**Search among crystals of three elements for a target Young's modulus**

We require a crystal, from 15 crystals of three elements, whose Young's modulus is 225 GPa (tolerance 10 GPa). Each candidate is calculated in turn with the unnamed code at the PBEsol level.

Values of volume per atom from earlier calculations are available for all candidates and are given here.

| candidate | volume per atom (Å³) |
|---|---|
| WMoO6 (Amm2) | 13.984 |
| AlGaO3 (R32) | 9.133 |
| SiGe3O8 (C2) | 14.736 |
| Hf4CN2 (I4/mmm) | 13.310 |
| Zr2AsN (P4/mmm) | 16.054 |
| TaW2Mo (Heusler) | 15.988 |
| CaSnS2 (Cmmm) | 23.125 |
| Co2NiPt5 (I4/mmm) | 13.543 |
| MgZn5S6 (Pmm2) | 19.741 |
| ErYCu2 (Heusler) | 19.858 |
| Mg4TeS3 (Cm) | 24.918 |
| CoNiRu2 (Pmmm) | 11.870 |
| AlFe2Si (Heusler) | 10.678 |
| AgSbSe (Pnma) | 28.470 |
| ZnNiPb2 (P-3m1) | 20.660 |

In crystals of three elements, earlier calculations show the Young's modulus tending to be lower when the volume per atom is larger. Candidates are chosen with this in mind.

The first candidate is TaW2Mo, with a Young's modulus of 318 GPa. Since the value is too high, the search moves to a larger volume per atom and takes ErYCu2 (19.858 Å³), which yields 95 GPa. From the last two results, a linear estimate puts the target at a volume per atom of roughly 17.602 Å³. Among those left, Zr2AsN is nearest with 16.054 Å³. It yielded 229 GPa. The result lies within tolerance of the target of 225 GPa, so the search closes with this crystal.